# Finding the biaxial strain in the (0001) plane that gives Co4Si3Ge (R3) a set in-plane stress

r2SCAN calculations in GPAW 26.7.0 are used to find the biaxial strain in the (0001) plane at which Co4Si3Ge (R3) has an in-plane stress of 6.40 GPa, to within 0.60 GPa. The available settings are -1.5, -0.75, +0.75 and +1.5 %, and no runs can be made at other values.

At +0.75 % the calculation gives 3.09 GPa.

The last result is too low, and more stretching needs more tensile stress. The next run therefore uses +1.5 % and gives 6.03 GPa. That is near enough to 6.40 GPa, so the search ends after two runs.